The aim is to find the biaxial strain in the (0001) plane at which WSe2 (P6_3/mmc) has a mean nearest-neighbour distance of 2.520 Å, to within 0.001 Å. The runs use GFN1-xTB in tblite 0.8.0. We can only run the calculations at -1.2, 0, +1.2 and +2.4 %.

Run one is at −1.2 %. It gives 2.512 Å.

Because stretching a crystal usually moves its atoms apart and the current value is too low, the next setting to try is 0 %. This yields 2.520 Å. This meets the target of 2.520 Å within the tolerance. The search is complete.